Goal: find, among 10 zinc vacancies, a crystal whose defect formation energy is 6.3 eV give or take 0.2 eV. Method: r2SCAN, code: VASP, one crystal per run.

From earlier calculations we already know the outward shift of the neighbours of every candidate. Here they are:

| candidate | crystal structure | defect | mean outward shift of neighbours (Å) |
|---|---|---|---|
| Mg2ZnO3 | P2_1/m | Zn vacancy, cell of 23 atoms | 0.10 |
| ZnSnO3 | R32 | Zn vacancy, cell of 39 atoms | 0.14 |
| Zn4Si3GeN8 | P1 | Zn vacancy (site 1 of 4), cell of 31 atoms | 0.12 |
| Zn2BeS3 | P3m1 | Zn vacancy (site 1 of 2), cell of 23 atoms | -0.08 |
| MgZn2O3 | P3m1 | Zn vacancy (site 2 of 4), cell of 35 atoms | 0.29 |
| ZnCdSe2 | R3m | Zn vacancy, cell of 27 atoms | -0.03 |
| ZnO | rock salt | Zn vacancy, cell of 31 atoms | 0.15 |
| Zn5Cd | P-6m2 | Zn vacancy (site 3 of 3), cell of 23 atoms | -0.07 |
| Mg3ZnS3O | Amm2 | Zn vacancy, cell of 31 atoms | -0.13 |
| LuZnCuAs2 | P3m1 | Zn vacancy, cell of 29 atoms | -0.07 |

To pick candidates we lean on earlier results for zinc vacancies: those with a larger outward shift of the neighbours mostly have a higher defect formation energy. First up is the Zn vacancy in Zn5Cd, with a result of 0.2 eV. Below target, so we go to the Zn vacancy in MgZn2O3, whose outward shift of the neighbours is larger at 0.29 Å. Result: 6.2 eV. This is close enough to the target of 6.3 eV, and the search ends with this crystal after two runs.